Using PBE in SIESTA, we look for the biaxial strain in the (001) plane that brings the mean nearest-neighbour distance of W2MoO9 (Cmmm) to 1.922 Å, within 0.001 Å. We treat the settings as a discrete list: 0, +1.2, +2.4 and +3.6 %. A run at any value outside this list is not possible.

At 0 %, our first run yields 1.914 Å. The value so far is too low. Since stretching a crystal usually moves its atoms apart, we move to +2.4 %, which gives 1.930 Å. A straight line through the last two runs reaches the target at about +1.2 %. The nearest available setting is +1.2 %, which gives 1.922 Å. This is within the tolerance, so the search stops here.